Among 12 crystals that contain selenium, one is sought whose density equals 5.596 g/cm³ within 0.200 g/cm³. Each candidate is calculated in turn with PET-OMAD-S in UPET 0.3.1. The following table gives the known mean atomic mass of every candidate.

```json
[
  {"candidate": "Sc2GeTe2Se2 (Pmm2)", "mean atomic mass (u)": 82.2},
  {"candidate": "Zn2Cd2TeSeS2 (Fmm2)", "mean atomic mass (u)": 78.3},
  {"candidate": "Cd4TeSeS2 (Amm2)", "mean atomic mass (u)": 90.0},
  {"candidate": "AlAuSe2 (I-42d)", "mean atomic mass (u)": 95.5},
  {"candidate": "Mg3ZnSeS3 (Cm)", "mean atomic mass (u)": 39.2},
  {"candidate": "Mg3CdSe2S2 (P3m1)", "mean atomic mass (u)": 50.9},
  {"candidate": "Sn2TeSe (P4/mmm)", "mean atomic mass (u)": 111.0},
  {"candidate": "SnPb3Se4 (Cmmm)", "mean atomic mass (u)": 132.0},
  {"candidate": "Zn2Cd2Te2SeS (P3m1)", "mean atomic mass (u)": 90.2},
  {"candidate": "SiGeSn2Se4S4 (C2)", "mean atomic mass (u)": 65.2},
  {"candidate": "Pb4Se3S (I4/mmm)", "mean atomic mass (u)": 137.2},
  {"candidate": "La2PSe (P4/mmm)", "mean atomic mass (u)": 96.9}
]
```

For crystals that contain selenium, earlier results show a general trend: where the mean atomic mass is higher, the density is mostly higher. This trend guides the choice.

The first candidate is Sn2TeSe, whose density comes out as 6.391 g/cm³.

Because the last result is too high, the search moves to a crystal with a lower mean atomic mass, namely La2PSe (96.9 u). The result is 5.933 g/cm³.

The last two results, joined by a straight line, indicate a mean atomic mass of about 86.5 u. The next candidate is therefore Cd4TeSeS2, whose mean atomic mass of 90.0 u is closest, and the calculation gives 5.383 g/cm³.

A straight line through the last two results places the target at a mean atomic mass of about 92.7 u. Of the remaining candidates, Zn2Cd2Te2SeS comes nearest, with 90.2 u, and it gives 5.515 g/cm³.

This is close enough to the target of 5.596 g/cm³, and the search among the crystals ends here.